We want to find the share of Te replaced by Se that brings the volume per atom of In2TeS4 (I4/m) to 26.79 Å³, give or take 0.10 Å³, using PET-OMat-S in UPET. Runs can be done at 0, 33.3, 66.7 and 100 %, but not at any setting in between or beyond.

A first calculation at 100 % yields 26.24 Å³. The first run used the setting at one end of the range, and its value came out too low. That leaves only settings on one side, so the next run uses 33.3 %. It gives 27.66 Å³.

A straight line through the last two runs reaches the target at about 74 %. The nearest available setting is 66.7 %, which gives 26.83 Å³. That falls close enough to 26.79 Å³, and the search is done.

The runs discussed so far are summarised below in the order they were done.

```
share replaced (%)  volume per atom (Å³)
100                                26.24
33.3                               27.66
66.7                               26.83
```